At what pressure does the lattice parameter a of Ta2SO4 (C2/m) reach 8.362 Å, within 0.002 Å? We answer this with PBEsol calculations in VASP 6.6.1. Runs are limited to 0, 1.5, 3 and 6 GPa, and no intermediate settings are available.

Starting at 0 GPa, we obtain 8.393 Å.
Physically, pressure usually shortens the lattice parameters. As the value so far is too high, the next run was made with 1.5 GPa, which yields 8.379 Å.
From the last two runs, a linear estimate puts the target at roughly 3.3 GPa. The run at 3 GPa, the nearest available setting, gives 8.369 Å.
The change was in the right direction but too small, so we move further to 6 GPa and obtain 8.363 Å.
At 6 GPa we obtain 8.363 Å, which meets the target. In total, four runs were needed.